Target: a density of 5.483 g/cm³ ± 0.020 g/cm³ for Cd4TeSe2S (P3m1). Runs with Stillinger-Weber in LAMMPS vary the biaxial strain in the (0001) plane until the target is met. Runs are possible only at -3, -1.5, 0, +1.5 and +3 %.

At 0 %, the first result is 5.611 g/cm³. With the value too high, the search turns to +3 %, because stretching a crystal usually lowers its density. The run gives 5.388 g/cm³. The linear estimate from the last two runs is about +1.7 %. We run at +1.5 %, the closest available setting, and get 5.497 g/cm³. The value falls within the tolerance. No further run is needed.